# Searching crystals of the CdI2 type for a chosen Fermi velocity

We ask which of 15 crystals of the CdI2 type has a Fermi velocity of 3.907 ×10⁵ m/s, within 0.100 ×10⁵ m/s. The Fermi velocity is calculated with rev-vdW-DF2 in CP2K, one candidate at a time.

Earlier calculations provide the mean nearest-neighbour distance for all of the candidates, summarised in the table that follows.

```
candidate  mean nearest-neighbour distance (Å)
TiS2                                    2.4234
NbW2                                    2.7731
GeSe2                                   2.6153
PdTe2                                   2.7545
WSe2                                    2.5684
VS2                                     2.3488
NbO2                                    2.0833
CoTe2                                   2.5814
HfTe2                                   2.8976
WS2                                     2.4260
NbSe2                                   2.6212
NiTe2                                   2.6201
TiSe2                                   2.5624
TaSe2                                   2.6090
IrTe2                                   2.7029
```

Within crystals of the CdI2 type, earlier results link a larger mean nearest-neighbour distance to a higher Fermi velocity in most cases, which offers a guide for the search.

1. For IrTe2, the first candidate, the calculated Fermi velocity is 5.024 ×10⁵ m/s.
2. As the value is too high, the next candidate should have a smaller mean nearest-neighbour distance. For TiSe2, with 2.5624 Å, the calculation gives 3.750 ×10⁵ m/s.
3. The last two results, joined by a straight line, point to a mean nearest-neighbour distance of about 2.5797 Å. We take CoTe2, whose mean nearest-neighbour distance of 2.5814 Å is closest, and obtain 5.129 ×10⁵ m/s.
4. Being above the target, this result leads us to WSe2, which has a smaller mean nearest-neighbour distance of 2.5684 Å. The calculation returns 3.922 ×10⁵ m/s.

This crystal is therefore the one being looked for, and the search stops.